The question is which of 9 crystals of space group Cmmm has a Fermi velocity of 5.693 ×10⁵ m/s, within 0.100 ×10⁵ m/s. The Fermi velocity is calculated with revTPSS in VASP 6.6.1, for one candidate at a time. The geometry of each crystal was relaxed beforehand, using PBEsol. The candidates and their known values of mean atomic mass are shown below.

| candidate | mean atomic mass (u) |
|---|---|
| AgMo | 101.91 |
| Ni3Pt | 92.79 |
| FeNi3 | 57.98 |
| TaNbMo2 | 116.44 |
| Ni3Pd | 70.62 |
| TiW3 | 149.85 |
| NiAg | 83.28 |
| FeCo3 | 58.16 |
| InCo2Ni | 72.84 |

The choice is guided by earlier results. For crystals of space group Cmmm, those with a higher mean atomic mass mostly show a higher Fermi velocity.

First, TaNbMo2 is calculated. The result is 6.300 ×10⁵ m/s.

Since this is too high, AgMo is chosen next. Its mean atomic mass, 101.91 u, is lower. It gives 5.669 ×10⁵ m/s.

This is the crystal that was looked for. The search ends here.